# Which of the films that contain oxygen meets a target electron affinity

Here the question is which of 11 films that contain oxygen reaches an electron affinity of 5.08 eV, within 0.07 eV. We answer it by calculating one candidate after another with PBEsol in CP2K 2026.2. Previous calculations fix the band gap of every candidate. The table below gathers these results.

| candidate | crystal structure | film | band gap (eV) |
|---|---|---|---|
| NaLiV2O6(001) | C2/c | 8.0 Å | 3.074 |
| AlPO4(110) | C222_1 | 10.2 Å | 5.020 |
| HfWN2O2(010) | Pc | 15.1 Å | 1.649 |
| ScTaO4(001) | P2/c | 10.2 Å | 3.314 |
| Si5Se2O8(0001) | – | 9 Å, Se at the surface | 2.327 |
| LiNbO3(11-20) | R3c | 10.3 Å | 3.107 |
| MgAlInO4(11-20) | R3m | 8.2 Å | 1.825 |
| Hf3TiO8(001) | Immm | 10.0 Å | 1.586 |
| Sr2TiSnO6(100) | I4/m | 11.2 Å | 2.617 |
| Ta2O5(010) | Cmmm | 19.5 Å | 0.946 |
| AlGaO3(0001) | R-3 | 4.4 Å | 2.879 |

Earlier results for films that contain oxygen show that those with a larger band gap mostly have a smaller electron affinity, and this guides the choice of the next candidate.

1. The search starts with MgAlInO4(11-20), whose electron affinity comes out at 3.92 eV.
2. The result falls short of the target. We turn to a crystal with a smaller band gap, Hf3TiO8(001) with 1.586 eV, and obtain 5.48 eV.
3. To bring the result down, the next candidate is HfWN2O2(010), whose band gap of 1.649 eV is larger. It gives 5.13 eV.

This crystal is the one the search looks for, so the search ends.